### Which of the crystals that contain titanium has the wanted formation energy

Among 13 crystals that contain titanium, we look for one with a formation energy of −1.6970 eV/atom, within 0.1000 eV/atom. Each candidate is calculated in turn with r2SCAN in the unnamed code. The table below gives the known mean atomic mass of every candidate.

```
candidate               mean atomic mass (u)
SrCaTi4Pb2O12 (I4/mmm)                  46.3
TiTa2AlC2 (P6_3/mmc)                    76.8
TiAlIr (I4mm)                           89.0
Zr3Ti2NbN6 (C2/m)                       45.5
ZrTiMo2N4 (P4mm)                        48.4
TiTaSi3Ge (C2)                          64.3
Ti3InC (Pm-3m)                          54.1
TiCo3Ru3Mo (Pm)                         78.0
BaTiAl2O6 (R32)                         33.5
HfTi2C3 (P-3m1)                         51.7
HfTiWC2 (R3m)                           86.8
TiTa3C4 (Cmmm)                          79.8
Ti5Nb (Cm)                              55.4
```

Earlier results for crystals that contain titanium show that those with a higher mean atomic mass mostly have a higher formation energy. This guides the choice among the candidates.

We begin with TiCo3Ru3Mo. Its formation energy comes out as −0.0381 eV/atom. The last value is too high. A lower mean atomic mass points to Zr3Ti2NbN6, at 45.5 u, which gives −1.7583 eV/atom. This result lies within the tolerance, which identifies the crystal being searched for.